Among 13 films with (11-20) faces, the one sought has an electron affinity of 1.73 eV, allowing 0.05 eV. Its electron affinity is obtained candidate by candidate with PBE+D3 in VASP. The crystal structures had been relaxed with PBEsol before these calculations.

Each candidate's band gap, taken from earlier calculations, is shown in the following table.

```
candidate          crystal structure             film  band gap (eV)
In2AsP(11-20)                    R3m            8.5 Å           1.10
HgZnTe2(11-20)                   R3m            4.4 Å           1.67
Cd2HgSeS2(11-20)                P3m1            8.4 Å           1.26
MgSiN2(11-20)                    R3m            9.2 Å           1.57
Ga2AsN(11-20)                    R3m            7.1 Å           0.53
KCaCO3F(11-20)                 P-6m2           12.7 Å           4.06
MgZnHgTe3(11-20)                P3m1            9.0 Å           1.45
MgZnO2(11-20)                   P3m1            9.8 Å           2.11
AlBP2(11-20)                     R3m            5.3 Å           0.63
AlIn2Sb2As(11-20)               P3m1            8.9 Å           0.90
GeSn(11-20)                     P3m1  8.6 Å, H-capped           0.55
Al2O3(11-20)                     R3m            9.0 Å           3.36
Si2PbC3(11-20)                  P3m1            9.9 Å           0.47
```

In earlier results for films with (11-20) faces, crystals whose band gap is larger mostly had a smaller electron affinity. The search follows this rule within the family.

The first candidate is Al2O3(11-20), with an electron affinity of 3.32 eV. Too high a value calls for a larger band gap. The candidate KCaCO3F(11-20), with 4.06 eV, is calculated next and gives 1.72 eV. Here the crystal that was looked for is found, and no further candidates are needed.